# Finding the biaxial strain in the (0001) plane that gives B2SbAs3 (P-6m2) the wanted density of states near the Fermi level

The goal is a density of states near the Fermi level of 0.165 states/eV per atom for B2SbAs3 (P-6m2), within 0.005 states/eV per atom. We change the biaxial strain in the (0001) plane and calculate the density of states near the Fermi level with PBE+D3(BJ), using VASP. The available settings are -2, 0, +1 and +2 %. No other values can be used.

At 0 %, the first run gives 0.182 states/eV per atom.

The value is too high. We do not yet know the direction. A second run at +1 % gives 0.166 states/eV per atom.

The result is within the tolerance. The search is done.